### Finding the share of Al replaced by Ga that sets the lattice parameter c of LiAlO2 (P4_12_12)

The target is a lattice parameter c of 6.3879 Å for LiAlO2 (P4_12_12), with a tolerance of 0.0070 Å. The share of Al replaced by Ga is varied, and each setting is calculated with PBEsol in SIESTA 5.4.2. Only the values 0, 25, 50, 75 and 100 % can be sampled in the calculations.

A first run at 0 % yields 6.3339 Å. Run one used the outermost setting, and the value came out too low. The remaining settings are all on one side. The search moved to 25 %. This run gave 6.3636 Å. The last two runs, joined by a straight line, point to about 45 %. At 50 %, the nearest available setting, the result is 6.3919 Å. This is within the tolerance of the target. The search ends here.